We search 14 crystals that contain magnesium for one whose volume per atom equals 13.22 Å³ within 0.90 Å³. Each candidate requires a calculation with CHGNet 0.3.0+D3(BJ), carried out in the chgnet package. For all candidates, the mean atomic mass is known in advance:

```
candidate      structure  mean atomic mass (u)
MgTe         zinc blende                    76
MgHgI4             P-4m2                   122
MgZnO2              R-3m                    30
MgSiN2            Pna2_1                    20
Mg2Zn3CdSe6         P3m1                    69
Mg2SeS               R3m                    40
MgZnO2            Pmn2_1                    30
MgCdSnO3            P4mm                    51
MgAgP               Pnma                    54
Mg3Zn5O8            Imm2                    33
MgSn5O6             P4mm                    59
Mg2ZnCdTe4         P-42m                    92
MgSiAs2            I-42d                    51
MgZnCl4             P2/m                    39
```

Earlier results for crystals that contain magnesium show that those with a higher mean atomic mass mostly have a larger volume per atom. This guides the choice of the next candidate.

1. The calculation for Mg2Zn3CdSe6, the first candidate, yields 24.66 Å³.
2. Since the value lies above the target, Mg3Zn5O8 follows, with its lower mean atomic mass of 33 u. It yields 12.54 Å³.

The result for Mg3Zn5O8, 12.54 Å³, is close enough to the target, and the search is complete.